# Which of the sheets that contain sulfur has the wanted work function?

The task is to find, among 10 sheets that contain sulfur, a crystal whose work function is 6.134 eV, to within 0.020 eV. Each candidate is calculated in turn with vdW-DF-C09 in SIESTA. For each candidate, the mean nearest-neighbour distance is known from earlier calculations:

| candidate | form | mean nearest-neighbour distance (Å) |
|---|---|---|
| Hf3SnS8 | single layer | 2.5484 |
| TaWMoS6 | single layer | 2.4180 |
| Zr3SnS8 | single layer | 2.5674 |
| HfSnSe2S2 | single layer | 2.6172 |
| TaS2 | 2 layers | 2.4691 |
| NbMoS4 | 2 layers | 2.4249 |
| NbSn3S8 | single layer | 2.5366 |
| VWMoS6 | single layer | 2.3804 |
| ZrSnSe3S | single layer | 2.6233 |
| NbWMoS6 | single layer | 2.4169 |

Among sheets that contain sulfur, earlier results show a general pattern: where the mean nearest-neighbour distance is larger, the work function is mostly larger as well. This helps guide the search. First we calculate NbMoS4 and obtain 6.061 eV. That is too low, so the next candidate should have a larger mean nearest-neighbour distance: TaS2, at 2.4691 Å. It gives 6.129 eV. That is close enough to 6.134 eV, and the search ends with this crystal.